Problem: find the strain along [11-20] under uniaxial stress for which the density of YSc5In2N8 (R3m) equals 5.533 g/cm³ within a tolerance of 0.006 g/cm³. Calculations use SevenNet-l3i5+D3(BJ) in SevenNet. Consider only 0, +1.5, +3 and +4.5 %, since runs at any other setting are not possible here.

At 0 %, the calculation yields 5.659 g/cm³. With the value too high, the next setting is chosen on the side indicated by the fact that stretching a crystal usually lowers its density. This is +1.5 %, and the result is 5.617 g/cm³. The line through the two most recent results meets the target at roughly +4.5 %. Rounded to an available setting, this is +4.5 %, giving 5.534 g/cm³. The result is within the tolerance of the target value, so no further run is needed. The search took three runs.